Among 10 crystals of three elements, which one has a minimum direct gap of 2.2 eV, within 0.1 eV? Calculations with MS2 in VASP check one candidate at a time. The table below gives the formation energy for each candidate. The values come from earlier calculations.

| candidate | structure | formation energy (eV/atom) |
|---|---|---|
| GeSnO4 | I-4m2 | −1.75 |
| YAlO3 | P3m1 | −3.19 |
| CdPbSe2 | P-4m2 | −0.38 |
| KMgBi | P4/nmm | −0.47 |
| Mg2ZnN2 | P-3m1 | −0.31 |
| Si3Ge5Sn2 | I-4m2 | 0.09 |
| ScAlN2 | Pmmn | −1.63 |
| MgHgSe2 | P-4m2 | −0.76 |
| In4SbP3 | P-43m | −0.14 |
| SnPbO3 | P4mm | −1.60 |

Among crystals of three elements, earlier results link formation energy and minimum direct gap. A higher formation energy mostly means a smaller minimum direct gap. We pick candidates on that basis.

The first candidate is KMgBi. Its minimum direct gap comes out as 0.5 eV.

Too low. Next is GeSnO4, whose formation energy is lower (−1.75 eV/atom). The result is 2.2 eV.

This crystal fits. The search stops here.